For Si5Ge6Sn (Cm), the share of Ge replaced by C giving a maximum zone-centre vibration frequency of 867.0 cm⁻¹, to within 9.0 cm⁻¹, was sought through a series of calculations with PET-OMat-S in UPET. At no setting other than 0, 16.7, 50, 83.3 and 100 % was a run possible.

The run at 50 % came first and gave 781.0 cm⁻¹. The result fell short of the target, but one run alone did not indicate the direction. A second run at 100 % gave 871.2 cm⁻¹.

At 100 % the value of 871.2 cm⁻¹ met the target, and the search ended after two runs. Interpolating between the runs, exactly 867.0 cm⁻¹ would have been reached at about 97.7 %.